**Finding the pressure that gives C (P6_3/mmc) a target volume per atom**

This search aims to find the pressure at which C (P6_3/mmc) attains a volume per atom of 5.580 Å³, to within 0.005 Å³, using PBEsol+D3 calculations in GPAW. Runs were possible at 0, 2, 4, 6 and 8 GPa and at no other settings, which limits the question to these points.

The search opens with a run at 0 GPa, which gives 5.601 Å³. The value so far was too high. Because pressure lowers the volume per atom, the next run used 4 GPa, which gave 5.553 Å³.

Following a linear estimate of about 1.7 GPa from the last two runs, we take the closest available setting, 2 GPa, which gives 5.577 Å³. This meets the target of 5.580 Å³ within the tolerance, and the search stops.